### Which of the crystals that contain tellurium has the wanted minimum direct gap

Which of 10 crystals that contain tellurium has a minimum direct gap of 1.2 eV, within 0.1 eV? The minimum direct gap is calculated with r2SCAN in VASP, one candidate at a time. We begin from earlier calculations, which give the following formation energy for the candidates.

```
candidate    structure  formation energy (eV/atom)
Ge4SnTe4Se         R3m                     -0.1096
Be4TeSe3         P-43m                     -0.7880
Cd4TeSeS2         Amm2                     -0.6938
Pb2Sb2Te3S2         Cm                     -0.2816
Ca2MgTe3         P-3m1                     -1.5934
Cs2Te3          Cmc2_1                     -0.9211
Be4Te3Se         P-43m                     -0.5553
ZnCdTe2            R3m                     -0.5441
Be2Cd3TeS4       I-4m2                     -0.7569
SrGa2Te4          Cccm                     -0.8914
```

The choice is guided by earlier results for crystals that contain tellurium, in which a higher formation energy mostly comes with a smaller minimum direct gap. We begin with Ge4SnTe4Se. Its minimum direct gap comes out as 0.8 eV. The value falls short of the target, which points to a crystal with a lower formation energy. ZnCdTe2 has -0.5441 eV/atom, and its calculation gives 1.2 eV. This is the crystal we were looking for, so the search ends here.